This search asks at which biaxial strain in the (10-10) plane the density of In6As5N (P31m) reaches 5.71 g/cm³, within 0.01 g/cm³. r2SCAN calculations in the unnamed code answer it. For this question, the data set offers runs at -1, -0.5, 0, +0.5 and +1 % and nowhere else.

The search begins at 0 %, which gives 5.77 g/cm³. So far the result is too high. Because stretching a crystal usually lowers its density, the next run uses +0.5 % and obtains 5.74 g/cm³. The last two runs, joined by a straight line, point to about +1.00 %. The closest available setting, +1 %, gives 5.71 g/cm³. This value falls within the tolerance of the target, so the search ends here after three runs.